## Choosing the biaxial strain in the (100) plane that gives HfTi3O8 (C222) a target in-plane stress

At which biaxial strain in the (100) plane does HfTi3O8 (C222) reach an in-plane stress of 6.199 GPa, within 0.600 GPa? This is answered with PBEsol calculations in GPAW 26.7.0. Only the settings -3, -1.5, +1.5 and +3 % are available for calculation.

Starting at -3 %, the result is -6.377 GPa. The search has so far given a value that is too low. We used the fact that more stretching needs more tensile stress to choose the next setting. That setting is -1.5 %. The result is -3.130 GPa. The last two runs, joined by a straight line, point to about +2.8 %. The closest available setting, +3 %, gives 5.991 GPa. The target is met within the tolerance. The search ends with this run.

The following table gives every run described above, in the order of execution.

```
strain (%),in-plane stress (GPa)
-3,-6.377
-1.5,-3.130
3,5.991
```